Screening crystals that contain hafnium for a target density

Which of 8 crystals that contain hafnium has a density of 9.31 g/cm³, within 0.20 g/cm³? The density is calculated with PBEsol in Quantum ESPRESSO 7.5, one candidate at a time.

The table gives the known mean atomic mass for every candidate.

| candidate | structure | mean atomic mass (u) |
|---|---|---|
| HfSnO4 | Pmmm | 60 |
| Zr2HfTiN4 | C2/m | 58 |
| SrHfAl2O6 | R32 | 42 |
| ZrHf2TiO8 | I-42m | 52 |
| HfTiO4 | I4_1md | 48 |
| HfInAu | half-Heusler | 163 |
| Hf3C2N | I4/mmm | 96 |
| Li2HfMoO4 | P-6m2 | 44 |

The choice is guided by earlier results for crystals that contain hafnium: where the mean atomic mass is higher, the density is mostly higher as well.

The first candidate is ZrHf2TiO8. Its density comes out at 7.99 g/cm³. That is too low, so a crystal with a higher mean atomic mass is next: HfSnO4, at 60 u. It gives 8.13 g/cm³. Too low, so next is Hf3C2N, with its higher mean atomic mass (96 u). It comes out at 13.27 g/cm³. No match found. The expected mean atomic mass runs from 60 u to 96 u, based on the results so far and the search rule. No untried candidate lies in this interval. The nearest result was that of HfSnO4, at 8.13 g/cm³.